**Screening films that contain boron for a target ionisation energy**

Which of these 14 films that contain boron has an ionisation energy of 4.143 eV, within 0.050 eV? We calculate the ionisation energy one candidate at a time, using PBEsol in Quantum ESPRESSO 7.5. Earlier calculations give the band gap of each candidate:

| candidate | crystal structure | film | band gap (eV) |
|---|---|---|---|
| Al2B3As5(11-20) | R3m | 7.2 Å | 0.56 |
| B4PN3(010) | Cm | 6.8 Å | 2.01 |
| GaBN2(11-20) | R3m | 8.6 Å | 2.12 |
| Al5Ga3B2N10(11-20) | – | 8 Å, B at the surface | 2.22 |
| InBSbN(11-20) | P3m1 | 7.2 Å | 0.20 |
| LaB6(111) | Pm-3m | 4.8 Å | 0.18 |
| GaBSbAs(11-20) | R3m | 3.8 Å | 1.06 |
| Sr2MgB2S6(100) | C2/m | 4.8 Å | 1.95 |
| InBAsN(11-20) | R3m | 3.5 Å | 1.66 |
| Al2B2SbAs3(010) | Cm | 7.4 Å | 0.39 |
| In2BAs3(100) | Imm2 | 3.9 Å | 1.15 |
| Al3In2B5N10(11-20) | – | 7 Å, In at the surface | 0.70 |
| AlGaB2N4(11-20) | P3m1 | 4.3 Å | 1.57 |
| AlBPN(11-20) | P3m1 | 9.5 Å | 1.52 |

For films that contain boron, earlier results show a trend: those with a larger band gap mostly have a higher ionisation energy. The search uses this.

First candidate: InBSbN(11-20). Its ionisation energy is 4.390 eV. Too high. Next is a crystal with a smaller band gap: LaB6(111), at 0.18 eV. It gives 4.124 eV. That matches the target of 4.143 eV. This is the crystal sought.